The task is to find, among 14 crystals of space group P4/mmm, one with a Young's modulus within 6.00 GPa of 130.37 GPa. Each candidate requires a separate CHGNet 0.3.0 calculation in the chgnet package. Values of mean nearest-neighbour distance for the candidates, from earlier calculations:

```
candidate   mean nearest-neighbour distance (Å)
MgCdO2                                    2.270
MnCuO2                                    2.094
Ba2TaFeO6                                 2.169
Hf2CN                                     2.288
Ba2VBiO6                                  2.193
CuAu                                      2.711
ZnSnPF                                    2.365
Sr3HfSn2O9                                2.227
La2TiFeO6                                 2.127
Ca2VGeO6                                  2.050
SrTiAl2O6                                 1.982
Ba2BiSbO6                                 2.296
VPbNO2                                    2.101
Sr3Zr2HfO9                                2.257
```

The choice is guided by earlier results for crystals of space group P4/mmm, in which a larger mean nearest-neighbour distance was mostly accompanied by a lower Young's modulus. Starting with Ba2BiSbO6, the calculated Young's modulus is 96.87 GPa. The value is below the target, which calls for a smaller mean nearest-neighbour distance. Ba2VBiO6, at 2.193 Å, gives 131.28 GPa. With this result the crystal matches the target of 130.37 GPa within the tolerance, and the search stops.